Finding the biaxial strain in the (110) plane that gives BaSrTi2O6 (P4/mmm) a target mean nearest-neighbour distance

At which biaxial strain in the (110) plane does the mean nearest-neighbour distance of BaSrTi2O6 (P4/mmm) come to 2.1131 Å, within 0.0030 Å? This is determined here with rigid-ion Morse calculations carried out in LAMMPS 22 Jul 2025. The calculations are possible at the settings -3, -2, -1 and 0 % and at no others.

As a starting point, a run at -2 % yields 2.1080 Å. So far the value is too low. Since stretching a crystal usually moves its atoms apart, the next setting should lie on the side that corrects this, and -1 % was chosen. It gave 2.1210 Å. The target of 2.1131 Å lies between the results for -2 % and -1 %, which are neighbouring settings, yet neither result falls within the tolerance. The closest is -2 %, with 2.1080 Å. A straight line between the two results reaches the target at about -1.6 %.